Calculations with r2SCAN in the unnamed plane-wave code were used to determine the thickness of a film with (11-20) faces at which GaAlAs2 (P3m1) attains an ionisation energy of 5.463 eV, within 0.020 eV. Only the settings 4, 8, 12 and 16 Å are accessible in the present set of runs.

At 16 Å, the initial calculation yields 5.363 eV.

12 Å was tried next, because the first run, made at the end of the range of settings, gave a value that was too low and left candidates on one side only. It gave 5.465 eV. No further settings were tried, as this value falls within the tolerance. The search thus required two runs.